There are 10 crystals of space group P4/nmm to choose from. We look for one with a bulk modulus of 149.15 GPa, within 7.00 GPa. The bulk modulus is calculated with PET-OMat-S in UPET, one candidate at a time. Previous calculations provide the volume per atom for all candidates. They are listed in the following table.

| candidate | volume per atom (Å³) |
|---|---|
| TiVSi | 14.471 |
| LiBeBi | 19.029 |
| Mn2GaCo4Si | 11.399 |
| NaCuS | 16.898 |
| MgZnO2 | 9.939 |
| TaRuN | 12.181 |
| LiBeAs | 14.480 |
| Nb2NiWMo4 | 15.862 |
| CoRuAs | 13.254 |
| LiBeSb | 17.967 |

We know something about crystals of space group P4/nmm from earlier results. When their volume per atom rises, their bulk modulus mostly falls. So a candidate with a larger volume per atom likely has a lower bulk modulus.

1. The first calculation is for LiBeAs. It gives 60.12 GPa.
2. The last result is too low. We therefore try Mn2GaCo4Si, whose volume per atom of 11.399 Å³ is smaller. This gives 199.68 GPa.
3. The last two results give a linear estimate. The target should lie at a volume per atom of about 12.515 Å³. Among those left, TaRuN is closest at 12.181 Å³. It yields 285.01 GPa.
4. With TaRuN, the result moved in the wrong direction. The rule of thumb failed here. Other factors besides the volume per atom must matter. The search goes on. We are above the target. Next is TiVSi, with a larger volume per atom of 14.471 Å³. Its result is 148.52 GPa.

This crystal meets the tolerance. The search ends after four runs.